The question here is what pressure brings the Debye temperature of CdF2 (fluorite) to 327.2 K, to within 1.0 K. Calculations with PBEsol in VASP 6.6.1 answer it. The settings we could run are 0, 2.5, 5 and 10 GPa. Nothing in between was computed.

Starting point 0 GPa, result 317.9 K.

The value from the first run is too low, and that run used the end setting of the range. So the only settings worth trying are on the opposite side. With 5 GPa the result is 334.9 K.

The last two runs, joined by a straight line, hit the target at roughly 2.7 GPa. 2.5 GPa is the nearest setting I can use, and it gives 327.3 K.

That is within the tolerance, so the search stops here.

For reference, these are all the runs from this search, in the order they were carried out.

| pressure (GPa) | elastic Debye temperature (K) |
|---|---|
| 0 | 317.9 |
| 5 | 334.9 |
| 2.5 | 327.3 |